For ScInN2 (P4/mmm), the strain along [001] under uniaxial stress is sought at which the maximum zone-centre phonon frequency without LO shift equals 491 cm⁻¹, within 2 cm⁻¹. Calculations with PBEsol, carried out in the unnamed plane-wave code, provide the answer. Only the settings 0, +1, +2 and +3 % are accessible to calculation.

At 0 %, the starting point, the result is 508 cm⁻¹. A value that is too high at the extreme setting used first confines the search to one side. Accordingly, the next run is made at +1 % and gives 490 cm⁻¹. The deviation from the target is within the tolerance, and the search ends here.